For GaIn2N3 (Cm), the biaxial strain in the (010) plane is changed until the volume per atom is 13.81 Å³, within 0.02 Å³. All runs are done with PBEsol in VASP 6.6.1. Only the values -1.5, -1, -0.5 and 0 % can be sampled in the calculations.

The first run, at -1.5 %, gives 13.78 Å³. The last value was too low. It is known that stretching a crystal usually gives it more volume. This points to -1 % as the next setting. The run gave 13.86 Å³. No setting meets the target. The settings -1.5 % and -1 % are neighbours, and the target of 13.81 Å³ lies between their results. Neither result is within the tolerance. The closest is -1.5 %, with 13.78 Å³. A straight line between the two results reaches the target at about -1.31 %.